A crystal with a given density among crystals that contain chlorine

We look among 11 crystals that contain chlorine for a density of 1.6 g/cm³ within 0.1 g/cm³, calculating one candidate after another with PBE in VASP 6.6.1. Known mean atomic mass of each candidate:

| candidate | mean atomic mass (u) |
|---|---|
| ZnTl2Cl4 (P2_1) | 88.0 |
| NaCl (zinc blende) | 29.2 |
| Na3ICl2 (P-3m1) | 44.5 |
| CsK3Li2La2Cl12 (P-4m2) | 48.4 |
| CeClO (Cmme) | 63.9 |
| SrClF (P4/nmm) | 47.4 |
| CaCdPCl (P-6m2) | 54.7 |
| CsSrICl2 (P4mm) | 83.7 |
| CsRbPtBr3Cl3 (R3m) | 84.4 |
| RbPbCl3 (cubic perovskite) | 79.8 |
| LaCl3 (P6_3/m) | 61.3 |

Guide: for crystals that contain chlorine, earlier results show a higher density mostly where the mean atomic mass is higher.

1. The first candidate is ZnTl2Cl4, with a density of 4.5 g/cm³.
2. To come down, the search turns to a lower mean atomic mass: NaCl (mean atomic mass 29.2 u) yields 1.6 g/cm³.

So this crystal is the one sought.